Our task is to find the share of Ti replaced by Pd for which the lattice parameter a of TiO2 (I4_1/amd) comes to 3.7991 Å, allowing a deviation of 0.0030 Å. The calculations are done with r2SCAN in the unnamed plane-wave code. Keep in mind that the search is limited to the settings 0, 5.56, 10 and 25 %, because runs can only be carried out at these.

A first run at 0 % returns 3.7779 Å. With the starting setting at one extreme and its result too low, the remaining options all lay in one direction. Following that direction, 5.56 % was run next and gave 3.7906 Å. Assuming the result changes linearly through the last two runs, the target lies at about 9.3 %. Using the nearest possible setting, 10 %, we obtain 3.8005 Å. This meets the target within the tolerance, and the search stops here. All together, three runs were made.